On the pressure needed for a given volume per atom in InTlPN (R3m)

Which pressure gives InTlPN (R3m) a volume per atom of 19.98 Å³, within 0.06 Å³, is determined here by calculations with LDA in SIESTA 5.4.2. Runs could be performed at 0, 1.5, 3 and 6 GPa and at no other settings.

The first run, at 0 GPa, gives 20.72 Å³. Here the value was too high, and pressure lowers the volume per atom. The next setting chosen on that basis was 3 GPa, giving 20.02 Å³. Since this is within the tolerance of the target value, the search was complete after two runs.